**Finding the biaxial strain in the (11-20) plane that gives Al3SbAs2 (P3m1) a desired density**

At which biaxial strain in the (11-20) plane does the density of Al3SbAs2 (P3m1) come to 4.16 g/cm³, within a tolerance of 0.01 g/cm³? To answer this, a series of PET-OMat-S+D3(BJ) calculations was run in UPET. Calculations are available only at -4.5, -3, -1.5 and 0 %, so the answer can be given only in terms of these settings.

The search begins at -3 %, where the calculation yields 4.09 g/cm³. It is established that stretching a crystal usually lowers its density. As the value found up to this point is too low, the search continued at -4.5 %, where the calculation gave 4.16 g/cm³. Since this agrees with the target of 4.16 g/cm³ within the tolerance, no further runs are needed.